At which biaxial strain in its plane does the band gap of ZrSnS4 (single layer) reach 0.278 eV, within 0.004 eV? Calculations with WC in GPAW 26.7.0 answer this. The available settings are limited to -0.5, 0, +0.5 and +1 %.

The search starts at 0 %. The result is 0.221 eV. This is below the target. To learn which way to go, a second run is made at +0.5 %. It gives 0.248 eV.

The linear estimate from the last two runs is about +1.06 %. The next run uses the nearest available setting, +1 %, and gives 0.276 eV. This is within the tolerance. The search ends.

The runs, in the order in which they were made, are as follows.

| strain (%) | band gap (eV) |
|---|---|
| 0 | 0.221 |
| 0.5 | 0.248 |
| 1 | 0.276 |